This search looks among 11 crystals of four elements for a band gap of 1.935 eV within 0.080 eV. Each candidate is calculated in turn with PBE in GPAW 26.7.0. Relaxation of the structures had been done with PBEsol before this step.

For all candidates the mean atomic mass is known in advance, as the table shows.

```
candidate           mean atomic mass (u)
Li2AuAsTe4 (P-42m)                  99.5
ZrHf2TiS8 (P-42m)                   62.7
GaBSbN (P3m1)                       54.1
K2TaNbO6 (P4mm)                     44.8
BaCaTi2O6 (Fm-3m)                   36.9
Zr2HfWSi4 (Pm)                      82.1
Sr2HfSnS6 (P-3m1)                   66.5
AlInB10As12 (Cm)                    47.9
Y2V2AlSb (Amm2)                     71.4
Sc2Al3Ga2N7 (Cm)                    29.2
PdPtSiGe (Pmc2_1)                  100.6
```

Guiding the choice is a rule from earlier results for crystals of four elements: as mean atomic mass rises, band gap mostly falls. A first calculation on GaBSbN yields 0.000 eV. Too low. Next is Sc2Al3Ga2N7, whose mean atomic mass of 29.2 u is lower, with a result of 2.081 eV. From the last two results, a straight line points to a mean atomic mass of about 30.9 u. Closest to that is BaCaTi2O6, with 36.9 u, which gives 1.893 eV. Here the result is within the tolerance around the target 1.935 eV, so this is the crystal sought.